Calculations with CHGNet 0.3.0 in the chgnet package are used to find the pressure that brings the density of Cs4Ge3S3 (Fmm2) to 4.280 g/cm³, within 0.020 g/cm³. Calculations can be done at 0, 0.5, 1 and 1.5 GPa and at no other setting.

A first calculation at 0.5 GPa yields 4.015 g/cm³. It is known that pressure raises the density. With the current value too low, the search continues at 1 GPa, which yields 4.164 g/cm³. A linear estimate from the last two runs puts the target at about 1.39 GPa. The nearest available setting, 1.5 GPa, gives 4.274 g/cm³. The result lies close enough to 4.280 g/cm³, so the search stops after three runs.